# Worked example: searching crystals of space group Pmm2 for a given maximum zone-centre phonon frequency without LO shift

Suppose a maximum zone-centre phonon frequency without LO shift of 145.1 cm⁻¹ is required, within 20.0 cm⁻¹. Which of 14 crystals of space group Pmm2 provides it? We calculate candidates one at a time, using MACE with MACE-MPA-0.

The mean nearest-neighbour distance of each candidate is known from earlier calculations and is listed in the table below.

```
candidate    mean nearest-neighbour distance (Å)
NiCu2Ag3Sn2                                 2.73
PtIrW2                                      2.75
KSn2BiO6                                    2.17
Al2CuAg                                     2.68
WSi3O8                                      1.81
Ag3Pd3Sn2                                   2.85
Zr2HfSiO8                                   1.98
Mg6Te2SeS3                                  2.57
Sr2LaNbO6                                   2.11
Ni2AgAu                                     2.72
RbTiSeO                                     2.33
ZrTiTa2Si4                                  2.62
YAlIn2N4                                    2.23
Hf3TiS8                                     2.44
```

Here we rely on earlier results for crystals of space group Pmm2, in which a larger mean nearest-neighbour distance mostly goes together with a lower maximum zone-centre phonon frequency without LO shift. For NiCu2Ag3Sn2, the first candidate, the result is 170.0 cm⁻¹. To bring the value down, PtIrW2 is calculated (mean nearest-neighbour distance 2.75 Å, larger): 152.1 cm⁻¹. Here we have found the crystal in question, and no further run is needed.